Electron affinity across sheets that contain selenium: progress toward a match

We set out to find which of 13 sheets that contain selenium has an electron affinity of 4.7 eV, within 0.1 eV, calculating the electron affinity with PBE+D3(BJ) in the unnamed plane-wave code for one candidate at a time. For each of the candidates, the band gap is available from previous calculations, as shown below.

\begin{tabular}{lrr}
\hline
candidate & form & band gap (eV) \\
\hline
BiSb3Te4Se2 & single layer & 0.719 \\
ZrSeS & 2 layers & 0.394 \\
HfPt2Se6 & single layer & 0.722 \\
ZrHf2Se6 & 4 layers & 0.280 \\
Re3Se4Cl & 2 layers & 1.106 \\
InSe & turned 180°, Se over a hollow & 0.989 \\
Sn3Se2S4 & 2 layers & 1.174 \\
Ga3SeS2 & 3 layers & 1.565 \\
Bi2TeSe2 & single layer & 1.184 \\
GaSe & turned 180°, Se over a hollow & 1.459 \\
ZnCd3Se4 & single layer & 2.046 \\
Hf3Se2S4 & 2 layers & 0.685 \\
Hf4PtSe2S8 & single layer & 0.856 \\
\hline
\end{tabular}

For sheets that contain selenium, previous results indicate that the electron affinity tends to be smaller where the band gap is larger, and the choice of the next candidate followed this trend.

1. For Re3Se4Cl, the first candidate, the electron affinity turned out to be 5.2 eV.
2. Since the value lay above the target, the next candidate was Ga3SeS2, which has a larger band gap of 1.565 eV, and its calculation returned 4.0 eV.
3. Drawing a straight line through the two most recent results points to a band gap of roughly 1.297 eV. Among the candidates left, Bi2TeSe2 lies closest, at 1.184 eV, and its calculation returned 4.7 eV.

The search therefore stopped with this crystal as the one being looked for.